Which of 12 crystals of space group P4/mmm has a density of 8.80 g/cm³, within 0.10 g/cm³? To find out, we run BLYP calculations in SIESTA 5.4.2, one candidate per run. Each candidate comes with a known mean atomic mass:

| candidate | mean atomic mass (u) |
|---|---|
| YSc2P3 | 45 |
| HfTiPb2O6 | 74 |
| Sr2ZrNbO6 | 46 |
| Sr2HfNbO6 | 54 |
| Sr2TaBiO6 | 66 |
| Ba2NbSnO6 | 58 |
| YSc2As3 | 67 |
| TiSnPb2O6 | 68 |
| Ca2TiSnO6 | 34 |
| CaCoO2 | 33 |
| YSc2N3 | 37 |
| SrCoO2 | 45 |

Here is what guides the choice: among crystals of space group P4/mmm, a higher mean atomic mass mostly goes with a higher density, going by earlier results.

1. First up is Sr2HfNbO6, at 6.32 g/cm³.
2. The result lies below the target. The next candidate therefore has a higher mean atomic mass, namely HfTiPb2O6 at 74 u, and gives 8.76 g/cm³.

So the search is over, since this crystal is the one being looked for.